Looking through crystals that contain bromine to match a required band gap

This search looked for a crystal among 12 crystals that contain bromine with a band gap of 4.65 eV, within 0.20 eV. The band gap was computed one candidate at a time, with PBE in Elk 10.4.9. All crystals had first been relaxed with PBEsol, and these structures were then used for the calculations. The table below gives the mean atomic mass of every candidate, which was known before the search.

| candidate | structure | mean atomic mass (u) |
|---|---|---|
| Li2BrCl | P3m1 | 32 |
| KAgBr2 | P-3m1 | 77 |
| CsScBr2Cl | P4/mmm | 75 |
| CsBrF | I4/mmm | 77 |
| Cs3BrCl2 | Immm | 92 |
| LiBr | CsCl type | 43 |
| Cd2AsBr | P3m1 | 95 |
| Tl3IBr2 | P-6m2 | 150 |
| CsGeBr3 | R3m | 89 |
| CsRbZrI3Br3 | C2 | 103 |
| K2BrCl | P4/mmm | 48 |
| CsRbSnI3Br3 | C2 | 106 |

Among crystals that contain bromine, a higher mean atomic mass had mostly come with a smaller band gap in earlier results, so this trend was followed when picking candidates.

The search began with Tl3IBr2. Its band gap came out as 1.73 eV.

To bring the value up, a candidate with a lower mean atomic mass was needed. The choice was CsRbZrI3Br3, at 103 u, and its result was 1.86 eV.

The value was too low. The next candidate therefore had a lower mean atomic mass: K2BrCl, with 48 u, which gave 4.81 eV.

This identified the crystal that had been sought, so no more candidates were checked.